Choice of biaxial strain in the (010) plane for a required minimum direct gap in MgZnO2 (Pmmn)

The minimum direct gap of MgZnO2 (Pmmn) depends on the biaxial strain in the (010) plane. Target: 2.747 eV, tolerance 0.010 eV. Each run is a PBEsol calculation in FLEUR MaX-R8.1. Runs are possible at -2, -1, 0, +1 and +2 % only.

Start at 0 %. Result: 2.858 eV. The value is above target. To find the direction, we run at +2 %. Result: 2.747 eV. The run at +2 % gives 2.747 eV. This is within tolerance. Done in two runs.